Screening of crystals that contain lithium for a target effective hole mass

An effective hole mass of 1.42 mₑ, within 0.02 mₑ, is sought among 9 crystals that contain lithium. For this purpose, the candidates are calculated individually with VASP at the PBEsol level. The band gap of each candidate, known from earlier calculations, is listed in the following table.

```
candidate   structure  band gap (eV)
Li3SbS3           R3c           2.38
Li2AlGaSe4         Pc           2.33
Li6SeC           R-3m           0.32
BaLiSb          P-6m2           0.58
LiScSe2      I4_1/amd           0.75
LiBiTe2          R-3m           1.03
NaLi5Sb2         P3m1           0.57
LiAg3S2          Ibam           1.39
LiInTe2        I4/mcm           0.35
```

Candidates were chosen with reference to earlier results for crystals that contain lithium, which show that a larger band gap mostly goes with a larger effective hole mass.

1. The calculation for Li6SeC, chosen as the first candidate, gives 0.43 mₑ.
2. A crystal with a larger band gap is required because the result lies below the target. Li3SbS3, with a band gap of 2.38 eV, is calculated next and gives 1.41 mₑ.

This crystal is thus the one sought, and no further candidates were calculated. In total, two runs were made.